Pressure as a control on the lattice parameter a of AlGaBN3 (P3m1)

Calculations with PET-MAD-S 1.6 in UPET 0.3.1 serve to locate the pressure at which AlGaBN3 (P3m1) reaches a lattice parameter a of 2.962 Å, within 0.001 Å. Only the settings 0, 1.5, 3, 4.5 and 6 GPa were available for the runs.

The search begins at 3 GPa, with a result of 2.955 Å.

With the value too low, the choice of the next setting follows from the fact that pressure usually shortens the lattice parameters. It is 1.5 GPa, with a result of 2.962 Å. This is within the tolerance, and the search ends after two runs.